Problem: for LaSe (rock salt), which share of La replaced by Y brings the mean nearest-neighbour distance to 2.846 Å within 0.006 Å? Each trial is a PBEsol calculation in VASP. Runs are possible only at 0, 33.3, 66.7 and 100 %.

The first run, at 33.3 %, gives 2.915 Å. This is too high, and one run cannot show which way to go, so a second run is made at 66.7 %. It gives 2.861 Å. Still short of the target in the right direction, we move further to 100 %. It yields 2.845 Å. This matches 2.846 Å within the tolerance, which ends the search.